Among 13 crystals that contain fluorine, we want one with a minimum direct gap of 3.823 eV, give or take 0.200 eV. The calculations use LDA in CP2K and treat one candidate per run. All structures were first relaxed with PBEsol and then used as they were.

To guide the choice, here is the mean atomic mass of every candidate, known before the search.

| candidate | structure | mean atomic mass (u) |
|---|---|---|
| CsBrF | I4/mmm | 77.27 |
| Cs2InAgF6 | Fm-3m | 60.25 |
| CsHClF | Ima2 | 47.09 |
| K3ScF6 | Fm-3m | 27.62 |
| Na4TiSiF12 | R-3m | 21.99 |
| MnF2 | rutile | 30.98 |
| Cs2SnF6 | P-3m1 | 55.39 |
| K2CaZnF6 | P4/mmm | 29.76 |
| Pb2OF2 | P4_2/nmc | 93.68 |
| CdF2 | fluorite | 50.14 |
| K3GaF6 | Fm-3m | 30.10 |
| KF | rock salt | 29.05 |
| Ge2OF2 | P4_2/nmc | 39.85 |

Among crystals that contain fluorine, a higher mean atomic mass has mostly gone with a smaller minimum direct gap in earlier results, and the search uses this to choose the next candidate. Our first calculation, for CsHClF, gives a minimum direct gap of 4.879 eV. The result is above the target. We move to a crystal with a higher mean atomic mass, Cs2InAgF6 at 60.25 u, and obtain 1.693 eV. Fitting a straight line to the last two results places the target at a mean atomic mass of about 51.45 u. CdF2, at 50.14 u, is the closest of those left, and its result is 3.192 eV. For a target of 3.823 eV, the results so far and the search rule place the required mean atomic mass between 47.09 u and 50.14 u. None of the candidates not yet tried has a mean atomic mass in that window, so the search ends without a match after three runs. The best result was 3.192 eV, found for CdF2.